Which of 12 crystals that contain zinc has a volume per atom of 10.3 Å³, within 0.5 Å³? We calculate the volume per atom for one candidate at a time with PET-OMAD-S in UPET. The mean atomic mass of each candidate is already known and appears in the table below.

| candidate | mean atomic mass (u) |
|---|---|
| Mg4ZnO5 (I4/m) | 24 |
| Zn3CdTeSeS2 (Cm) | 72 |
| Zn6Cd2TeSeS6 (Pm) | 64 |
| ZnSiN2 (R3m) | 30 |
| Mg3Zn4Se5S2 (R3m) | 57 |
| KZnF3 (cubic perovskite) | 32 |
| ZnCu4HgSi2Se8 (C2) | 76 |
| ZnSe (rock salt) | 72 |
| Cu2ZnSnSe4 (I-4) | 78 |
| MgZn2CdO4 (P3m1) | 41 |
| MgZnSi2N4 (P2_1) | 25 |
| ZnBe3Se4 (P3m1) | 51 |

The search draws on earlier results for crystals that contain zinc, which show that a higher mean atomic mass mostly comes with a larger volume per atom. We start with KZnF3, which gives 13.3 Å³. Since the value is too high, the next choice is Mg4ZnO5, with a lower mean atomic mass of 24 u. The calculation returns 9.5 Å³. The last two results suggest, by a linear estimate, a mean atomic mass of about 26 u, so the next candidate is MgZnSi2N4 (25 u). Its result is 10.5 Å³. The search therefore ends with this crystal as the one sought.